### Looking through crystals of four elements for the right shear modulus

The question was which of these 11 crystals of four elements reaches a shear modulus of 21.6 GPa, give or take 1.0 GPa. I worked through them one by one with SevenNet-0 in SevenNet 0.13.0. The table below lists the mean nearest-neighbour distance of each candidate, which I took from earlier calculations.

```
candidate    structure  mean nearest-neighbour distance (Å)
Zn4AlInO7     P6_3/mmc                                 1.98
In8Cu2AgAu        P422                                 2.88
TaCo3Ru3Mo       P-4m2                                 2.64
FeNiPtIr          P2/m                                 2.62
La6InHgC2       P4/mmm                                 2.83
LaNbSi2O8        I-4m2                                 1.76
ScAlBi2O6        P-6m2                                 2.06
Y2TaNbO8            P1                                 2.04
Ti3Co3SiGe2        P-6                                 2.42
MgZr4ZnO10        Amm2                                 2.05
Al3SbAsP            Cm                                 2.45
```

I chose with one rule in mind: for crystals of four elements, earlier results show the mean nearest-neighbour distance and the shear modulus mostly move in opposite directions, so a larger mean nearest-neighbour distance points to a lower shear modulus.

The first crystal I calculated was FeNiPtIr, which gave 56.0 GPa.

The result exceeded the target, and a candidate with a larger mean nearest-neighbour distance was chosen, In8Cu2AgAu at 2.88 Å. This gave 3.4 GPa.

A straight line through the last two results puts the target at a mean nearest-neighbour distance of about 2.79 Å. Of the crystals left, La6InHgC2 comes nearest (2.83 Å), and it gave 20.0 GPa.

That was too low. I tried TaCo3Ru3Mo next, with a mean nearest-neighbour distance of 2.64 Å, which is smaller, and found 32.9 GPa.

I've now made four runs in total and found no crystal that fits. Given the rule I followed in choosing candidates, the results point to a mean nearest-neighbour distance somewhere from 2.64 Å to 2.83 Å, yet no remaining candidate sits in that interval. La6InHgC2 came nearest, with 20.0 GPa.